At which thickness of a hydrogen-capped film with (110) faces does the minimum direct gap of Ge (diamond) come to 1.46 eV, within 0.06 eV? We answered this with PBE calculations in CP2K. Only 6.1, 10.2, 14.3 and 18.3 Å are available as settings for the runs.

The run at 18.3 Å gives 0.35 eV. The result of the first run was too low. That run used a setting at the end of the range, so only one side was left to search. With 10.2 Å, the value was 0.86 eV. The step was in the right direction but too short. A run at 6.1 Å gives 1.50 eV. At 6.1 Å, the value of 1.50 eV meets the target of 1.46 eV.